The formation energy across crystals of 5 elements and how to hit a target

We search 12 crystals of 5 elements for a formation energy of −2.1507 eV/atom, within 0.1000 eV/atom, calculating one candidate after another with PBE as implemented in GPAW 26.7.0. Earlier calculations give the volume per atom of each candidate, as listed below.

```
candidate        structure  volume per atom (Å³)
Zn4Be2Cd3Hg3S12         Cm                 22.06
Ba3ZrSnPbO9           Amm2                 15.27
Mg2Zn2SiGeO8          Imm2                 10.26
Cu2AgAu2PdSn2           Pm                 17.55
BaSrZrHfO6             I-4                 14.56
MgZnGaCuS4             I-4                 20.51
Ta2PtWSiGe3             Pm                 16.22
Ba3ZrNbSnO9           Amm2                 14.56
AlGa2InSb3As            Cm                 29.92
BaSr2HfTi2O9         P-3m1                 13.18
Al3In3Sb2AsP3         P31m                 26.77
Al2In6Sb2As5P         Imm2                 29.07
```

Earlier results for crystals of 5 elements show that those with a larger volume per atom mostly have a higher formation energy, which helps guide the choice here. First up is Ta2PtWSiGe3, which gives −0.0054 eV/atom. Too high, so a smaller volume per atom is called for. The next choice is Mg2Zn2SiGeO8, at 10.26 Å³, and it yields −2.0840 eV/atom. This crystal fits the target of −2.1507 eV/atom, which ends the search.